This section looks for a minimum direct gap of 2.9 eV, to within 0.1 eV, among 14 crystals that contain carbon. The minimum direct gap of each candidate is computed separately with revPBE in GPAW.

The volume per atom of each candidate, known from earlier calculations, is listed below.

| candidate | structure | volume per atom (Å³) |
|---|---|---|
| HfSiC2 | P3m1 | 13.568 |
| SiC | wurtzite | 10.686 |
| SnC | wurtzite | 16.602 |
| HfC | P6_3mc | 16.108 |
| SiC | zinc blende | 10.684 |
| SnC | zinc blende | 16.645 |
| MgAl2C2 | P-3m1 | 11.824 |
| SiC | P3m1 | 10.684 |
| SiC | P6_3mc | 10.666 |
| CO2 | Fd-3m | 10.778 |
| SiGePb2C4 | P3m1 | 15.087 |
| CaBe2CS | P3m1 | 13.282 |
| HfC | zinc blende | 16.375 |
| ScAuC | P6_3mc | 15.727 |

Since earlier results for crystals that contain carbon mostly pair a larger volume per atom with a smaller minimum direct gap, the candidates are chosen accordingly.

Starting with ScAuC, the result is 0.4 eV. This is too low, so a crystal with a smaller volume per atom is next: MgAl2C2, with a volume per atom of 11.824 Å³. It gives 3.0 eV. The crystal matches the target value 2.9 eV within the tolerance, which ends the search.